At what pressure does the band gap of Se2C (Pa-3) come to 3.016 eV, within 0.070 eV? To find out, we ran HSE06 calculations in VASP 6.6.1 at several settings. These calculations start from structures that had already been relaxed with r2SCAN+rVV10. Because runs can only be done at 0, 1.5, 3 and 6 GPa, the question has to be settled at one of these settings.

Starting from 0 GPa, the result is 3.191 eV.

Since the extreme setting we began with gave a value that was too high, the search could only proceed in one direction. Running 3 GPa next gave 2.645 eV.

The linear estimate from the last two runs is about 1.0 GPa. The closest setting we can use is 1.5 GPa, which yields 2.865 eV.

We have to stop here without a match. The settings 0 GPa and 1.5 GPa sit next to each other, and their results bracket the target of 3.016 eV, but both miss it by more than the tolerance allows. The better one is 1.5 GPa, at 2.865 eV, and a straight line between them crosses the target near 0.8 GPa.